**Search over pressure for a target minimum direct gap in MgZnO2 (Cm)**

Calculations with PBEsol in GPAW 26.7.0 were run to find the pressure that brought the minimum direct gap of MgZnO2 (Cm) to 1.912 eV within 0.005 eV. The structures were not relaxed in these runs. They had been relaxed earlier with r2SCAN. The available runs covered 0, 2, 4 and 6 GPa, and nothing in between or beyond.

The starting point was 0 GPa. The result was 1.843 eV.

The initial setting was at one end of the range, and the result was too low. All remaining candidates lay on one side of it. The next run used 4 GPa and gave 1.915 eV. That value lay within the tolerance, and the search was closed.